Finding the biaxial strain in the (001) plane that gives SiO2 (rutile) a target volume per atom

Using PBEsol as run in Quantum ESPRESSO, calculations are performed for SiO2 (rutile) at several values of the biaxial strain in the (001) plane until its volume per atom lies within 0.02 Å³ of 7.81 Å³. For this question, the available settings are -3, -2, -1 and 0 %. Runs at any setting in between cannot be made.

The first calculation, at -3 %, gives 7.48 Å³. Stretching a crystal usually gives it more volume, as is known from physics. With the current value too low, this fixes the side on which the next setting lies, and -2 % was therefore run. Its result was 7.58 Å³.

Drawing a straight line through the last two runs places the target near +0.3 %. The closest setting that can be used is 0 %, and there the result is 7.81 Å³. This is within the tolerance, and the search ends here after three runs.